**Tuning the minimum direct gap of SnC (P6_3mc) through the pressure**

The aim of this part of the work was to locate the pressure for which the minimum direct gap of SnC (P6_3mc) equals 1.29 eV within a tolerance of 0.03 eV. The calculations were carried out with PBEsol in the unnamed code. Since runs are possible only at 0, 4, 8, 12 and 16 GPa, the answer is restricted to these values.

The search started from 16 GPa, which gives a value of 1.39 eV. With the first run at the edge of the range giving too high a value, the search could continue in one direction only, and the run at 12 GPa then gave 1.28 eV. This is close enough to the target of 1.29 eV to fall within the tolerance, which ended the search. Interpolation between the existing runs indicates that exactly 1.29 eV corresponds to a setting of about 12.36 GPa.